Task: find the biaxial strain in the (0001) plane at which AlGaO3 (R32) has a band gap of 4.3 eV, within 0.1 eV. The runs use PBEsol in SIESTA. Runs are possible only at -2, -1, 0, +1 and +2 %.

At -1 %, the first run gives 4.1 eV. This is too low. One run does not show which way to go. So a second run is made at +1 %. It gives 3.8 eV.

The last two runs give a straight line. It reaches the target at about -2.3 %. We run at -2 %, the nearest setting, and get 4.3 eV. The value lies within the tolerance, so we stop.